This section searches 10 crystals of space group R3m that contain platinum for one with a formation energy of -0.629 eV/atom to within 0.040 eV/atom, calculating the formation energy of each candidate in turn with PBE in the unnamed plane-wave code. For each candidate, the mean nearest-neighbour distance from earlier calculations is as follows.

| candidate | mean nearest-neighbour distance (Å) |
|---|---|
| BaZnGaPt | 2.7822 |
| CsRbPtBr3Cl3 | 2.7223 |
| CoNiPdPtSi8 | 2.3672 |
| Ni2Pd2Pt3 | 2.6481 |
| CsTlPtBr3Cl3 | 2.6697 |
| CaZnGaPt | 2.6826 |
| VCrCd2Pt2 | 2.6671 |
| LaZnGaPt | 2.7271 |
| Mn2Fe2Co2PdPt | 2.5196 |
| FeCoNiPt | 2.5242 |

The selection uses a trend seen in earlier results for crystals of space group R3m that contain platinum: a larger mean nearest-neighbour distance mostly comes with a lower formation energy.

Run 1: CsRbPtBr3Cl3, formation energy -1.216 eV/atom.

The value is below the target. The next candidate, Mn2Fe2Co2PdPt, has a smaller mean nearest-neighbour distance (2.5196 Å) and gives 0.055 eV/atom.

A straight line through the last two results puts the target at a mean nearest-neighbour distance of about 2.6287 Å. Of the remaining candidates, Ni2Pd2Pt3 comes nearest (2.6481 Å). It gives 0.017 eV/atom.

Too high. Moving to a larger mean nearest-neighbour distance, CaZnGaPt (2.6826 Å) is calculated next and gives -0.640 eV/atom.

With a deviation from -0.629 eV/atom inside the tolerance, this crystal is the one sought.